Suppose we want the lattice parameter c of Hf5SiN8 (R-3m) to be 14.7318 Å, within 0.0200 Å. At which pressure does this happen? We find out through calculations with PBEsol, run in VASP. Only 0, 5, 10 and 15 GPa are available as settings for the runs, and any answer must be chosen from among them.

A first run at 0 GPa gives us 14.8593 Å. Because the current value is too high, we need to push it the other way. Here a basic physical fact helps: pressure usually shortens the lattice parameters. Following it, we choose 10 GPa and obtain 14.5980 Å. A straight line through the last two runs reaches the target at about 4.9 GPa. The nearest setting available is 5 GPa, and it gives 14.7251 Å. This is close enough to 14.7318 Å to count as a match, so no further runs are needed. In total we made three runs.

It helps to see the runs side by side, so the table that follows collects them in the order we ran them.

| pressure (GPa) | c (Å) |
|---|---|
| 0 | 14.8593 |
| 10 | 14.5980 |
| 5 | 14.7251 |